Which biaxial strain in the (11-20) plane brings the volume per atom of La3ScO6 (R-3) to 16.53 Å³ within 0.01 Å³? PBE runs in VASP 6.6.1 decide it. The settings are limited to -1.5, -1, -0.5 and 0 %.

First run at 0 %: 16.71 Å³. The value is too high. Since stretching a crystal usually gives it more volume, the next setting is −0.5 %, which gives 16.62 Å³.

The last two points, joined by a straight line, give about −1.00 %. Closest available is −1 %, giving 16.53 Å³. This is within tolerance, and the search ends after three runs.